**Selecting a crystal from crystals that contain germanium by its band gap**

Which of 10 crystals that contain germanium has a band gap of 2.97 eV, within 0.10 eV? The band gap is calculated for one candidate at a time with revPBE in SIESTA 5.4.2.

The following table gives the mean nearest-neighbour distance of the candidates, as obtained in earlier calculations.

| candidate | mean nearest-neighbour distance (Å) |
|---|---|
| HfGeO4 (I4_1/a) | 1.88 |
| SiGe (Imm2) | 2.43 |
| GeSnSb4Se8 (P2/m) | 2.75 |
| SiGeO4 (Cc) | 1.67 |
| Ti2W2Si3Ge (Pmm2) | 2.63 |
| GeSnO4 (F-43m) | 1.80 |
| Pt4Si3Ge (Pm) | 2.47 |
| ZrTaGe2 (R-3m) | 2.68 |
| Si2GeN4 (Pm) | 1.78 |
| GeSn (zinc blende) | 2.73 |

Earlier results for crystals that contain germanium show that those with a larger mean nearest-neighbour distance mostly have a smaller band gap. The next candidate is chosen with this in mind.

Starting with SiGe, the calculated band gap is 0.52 eV.

The last result falls short of the target, so GeSnO4 is calculated next, with a smaller mean nearest-neighbour distance of 1.80 Å. It gives 1.04 eV.

Because the value is too low, the search turns to SiGeO4, which has a smaller mean nearest-neighbour distance (1.67 Å). The calculation gives 4.06 eV.

From the last two points, a straight line predicts a mean nearest-neighbour distance of roughly 1.72 Å. The nearest remaining crystal is Si2GeN4, with 1.78 Å. It yields 3.44 eV.

At this point the workflow stops. The rule used to choose candidates, together with the results gathered, places the wanted mean nearest-neighbour distance between 1.78 Å and 1.80 Å. None of the candidates not yet computed has a value in that interval, so no further run is started. The nearest result was that of Si2GeN4, 3.44 eV.